The question here is which of 12 crystals of space group Cm has a minimum direct gap of 0.62 eV, to within 0.04 eV. I calculated the minimum direct gap of the candidates one after another with PBE+D3(BJ), using VASP 6.6.1. From earlier calculations, I compiled the mean nearest-neighbour distance of all candidates, as listed below.

\begin{tabular}{lr}
\hline
candidate & mean nearest-neighbour distance (Å) \\
\hline
GaB5P2N4 & 1.572 \\
AlB5P2N4 & 1.569 \\
Bi2Sb2Te4SeS & 2.951 \\
WMoTe2S2 & 2.514 \\
In2Sb2Te3Se3 & 2.829 \\
ZnSnS2 & 2.408 \\
Ga2InBN4 & 1.777 \\
ZnSn5O6 & 2.141 \\
Hf2TiSnS8 & 2.490 \\
AlInSe3 & 2.531 \\
Hf5Se4S6 & 2.566 \\
W2MoTeS5 & 2.434 \\
\hline
\end{tabular}

The choice of candidates was guided by earlier results for crystals of space group Cm, in which a larger mean nearest-neighbour distance was mostly accompanied by a smaller minimum direct gap.

I began with AlB5P2N4 and found a minimum direct gap of 1.15 eV.

The value exceeds the target. I therefore chose a candidate with a larger mean nearest-neighbour distance, namely ZnSn5O6 (2.141 Å), and obtained 1.26 eV.

The result for ZnSn5O6 moved away from the target, contrary to the rule of thumb, so the mean nearest-neighbour distance is evidently not all that matters. I continued the search nonetheless. Since the result is above the target, the next candidate was In2Sb2Te3Se3, with a larger mean nearest-neighbour distance of 2.829 Å. This gave 0.29 eV.

A linear estimate from the last two results places the target near a mean nearest-neighbour distance of 2.595 Å. The nearest remaining candidate is Hf5Se4S6, with 2.566 Å, which gave 0.64 eV.

This crystal is therefore the one I was looking for.